Target: a shortest interatomic distance of 2.782 Å for Mg2Ge (antifluorite), within 0.001 Å. The setting to vary is the uniaxial strain along x. All runs use PBE in the unnamed code. The search is limited to -2.62, -1.74, 0, +0.28 and +2 %. Runs cannot be made at any other setting.

First run: at 0 %, the value is 2.780 Å.
So far the result is too low. Since stretching a crystal usually moves its atoms apart, the search moves to +2 %. That run gives 2.799 Å.
The last two runs suggest, on a straight line, a setting of about +0.21 %. The nearest available one is +0.28 %. At +0.28 %, the value is 2.783 Å.
This lies within the tolerance. The search took three runs.